A crystal with a chosen shear modulus among crystals of space group R3m that contain phosphorus

Among 16 crystals of space group R3m that contain phosphorus, one with a shear modulus of 35.35 GPa is sought. The tolerance is 1.00 GPa. Candidates are calculated one after the other with PET-OMat-S in UPET.

Earlier calculations give the mean nearest-neighbour distance of each candidate. The table lists them.

| candidate | mean nearest-neighbour distance (Å) |
|---|---|
| Y3ZnTlAs3P | 2.6802 |
| Al2Ga3P4N | 2.2430 |
| Y3ZnTlAsP3 | 2.6522 |
| GaIn4As3P2 | 2.5817 |
| AlIn2As2P5 | 2.4394 |
| Ga7Sb6P | 2.6199 |
| In4AsP2N | 2.4499 |
| Ga3In4P7 | 2.4585 |
| Al4As2PN | 2.2370 |
| Ni3Sn2PCl | 2.3330 |
| In7As3P4 | 2.6020 |
| Al3Ga2AsP4 | 2.3911 |
| AlIn4P2N3 | 2.2130 |
| Al7As5P2 | 2.4376 |
| Al2In3P5 | 2.4531 |
| In4Sb2AsP | 2.7128 |

Among crystals of space group R3m that contain phosphorus, a larger mean nearest-neighbour distance mostly goes with a lower shear modulus. Earlier results show this. The choice of candidate follows from it.

1. The search starts with Al2Ga3P4N. The result is 46.35 GPa.
2. That is too high. The next candidate has a larger mean nearest-neighbour distance. It is Al3Ga2AsP4, with a mean nearest-neighbour distance of 2.3911 Å. It gives 46.51 GPa.
3. The value for Al3Ga2AsP4 lies further off than before. Other things besides the mean nearest-neighbour distance matter. The search proceeds. Since the value exceeded the target, GaIn4As3P2 was chosen for its larger mean nearest-neighbour distance of 2.5817 Å. Its result was 28.54 GPa.
4. Drawn straight through the last two results, the line meets the target near 2.5095 Å in mean nearest-neighbour distance. Ga3In4P7 comes nearest of the rest, at 2.4585 Å. The value is 35.93 GPa.

This is the crystal sought. The search is complete.